Our question is this: which biaxial strain in the (0001) plane brings the density of Ga3InSe3S (P3m1) to 5.020 g/cm³, to within 0.020 g/cm³? To find out, we run calculations with SevenNet-l3i5+D3(BJ) in SevenNet 0.13.0. One practical point before we go on: calculations can be done only at -2.4, -1.2, 0, +1.2 and +2.4 %.

We start at 0 % and get 4.924 g/cm³.

The current result is too low. We can use what we know, namely that stretching a crystal usually lowers its density, to pick -2.4 % as the next setting. It gives 5.088 g/cm³.

Following a straight line through the last two runs, the target should be at about -1.4 %. So we try -1.2 %, the nearest available setting, and get 5.007 g/cm³.

That is close enough to the target of 5.020 g/cm³, so the search stops here after three runs.